For AlInO3 (R3c), the question is which biaxial strain in the (0001) plane gives a strain normal to the plane of 0.7 % within 0.1 %. It is answered with PBE calculations, run in Quantum ESPRESSO. The choice is limited to -2, -1, +1 and +2 %, since these are the only settings at which runs can be made.

The search starts at -2 %, with a result of 1.4 %.
Here the value is too high, and a crystal that is stretched in a plane usually gets thinner across it. This points to +1 % as the next setting, which yields -0.7 %.
A straight line through the last two runs reaches the target at about -1.0 %. The nearest available setting is -1 %, which gives 0.7 %.
The target, 0.7 %, is reached within the tolerance, so the search ends.